We look for the biaxial strain in the (001) plane at which the density of BaZr2PbO6 (Pmm2) reaches 6.861 g/cm³, within 0.010 g/cm³, using PBE in VASP 6.6.1. Runs can only be done at 0, +1, +2 and +3 %.

A first run at +2 % returns 6.691 g/cm³.

So far the result is too low. Given that stretching a crystal usually lowers its density, 0 % is the natural next step, and it gives 6.861 g/cm³.

The target of 6.861 g/cm³ is thus met within the tolerance after two runs.